Finding the biaxial strain in the (0001) plane that gives Zn4CdS5 (R3m) the wanted volume per atom

What we want is the biaxial strain in the (0001) plane at which Zn4CdS5 (R3m) has a volume per atom of 20.292 Å³, give or take 0.060 Å³. To find it, we run PBEsol calculations in VASP 6.6.1. The runs available to us cover -2.4, -1.2, 0, +1.2 and +2.4 %, and nothing in between.

We start at +1.2 % and get 20.593 Å³. Here is the reasoning. The value is too high, and stretching a crystal usually gives it more volume. Following that, we pick 0 % and get 20.269 Å³. Close enough to 20.292 Å³, and the search ends after two runs.